## Crystals that contain tantalum selected by Debye temperature

Calculations with PBEsol in the unnamed plane-wave code, carried out for one candidate at a time, are used to find which of 10 crystals that contain tantalum has a Debye temperature of 275 K within 10 K. The table below lists the candidates together with their known mean atomic mass.

| candidate | mean atomic mass (u) |
|---|---|
| KBaTa2O6 (Fm-3m) | 63.4 |
| Ta8Co (I4/mmm) | 167.4 |
| La2TaN3O (Immm) | 73.8 |
| Ta5Mo3 (P4/mmm) | 149.1 |
| Na2TaNbO6 (P4/mmm) | 41.6 |
| Ta2Nb2CN3 (P3m1) | 75.2 |
| TaNbRu2 (P4/mmm) | 119.0 |
| Ta2NbRu3 (P4/mmm) | 126.3 |
| TaC (zinc blende) | 96.5 |
| Ta2VN3 (Amm2) | 75.8 |

For crystals that contain tantalum, previous results show a lower Debye temperature in most cases where the mean atomic mass is higher. This relation directs the search. Calculated first, KBaTa2O6 has a Debye temperature of 531 K. As the result exceeds the target, the next candidate has a higher mean atomic mass. This is Ta2NbRu3, at 126.3 u, which gives 329 K. Following a straight line through the two most recent results leads to a mean atomic mass near 143.1 u. The next candidate is therefore Ta5Mo3, at 149.1 u, giving 276 K. This crystal thus meets the target of 275 K within the tolerance and ends the search after three runs.